We search for the share of O replaced by Se that brings the Debye temperature of CaO (rock salt) to 377 K, allowing 20 K, using LDA in Quantum ESPRESSO 7.5. The available runs cover 0, 25, 75 and 100 % and no other settings.

Starting from 0 %, the calculation returns 691 K. Run one was made at the edge of the available settings. Its value was too high, which leaves settings on one side only. Setting 75 % comes next and gives 389 K. That meets the target of 377 K within the tolerance. The search ends after two runs.